For Al4C3 (R-3m) I wanted the pressure at which the change in volume per atom reaches -7.5 %, within 0.3 %. I searched for it with PBEsol calculations in VASP. Runs can be done at 5, 10, 15 and 20 GPa and at no other setting.

I started at 20 GPa, which gave -9.5 %. Starting from the extreme setting gave a result below the target, so there was only one direction left to go. I moved to 10 GPa, and the result was -5.3 %.

A straight line through the last two runs reaches the target at about 15.2 GPa. The nearest setting available is 15 GPa, and it gave -7.5 %. Since this lies within the tolerance, no further runs were needed. The search took three runs in total.

For reference, here are all of these runs in the order they were carried out.

\begin{tabular}{lr}
\hline
pressure (GPa) & change in volume (\%) \\
\hline
20 & -9.5 \\
10 & -5.3 \\
15 & -7.5 \\
\hline
\end{tabular}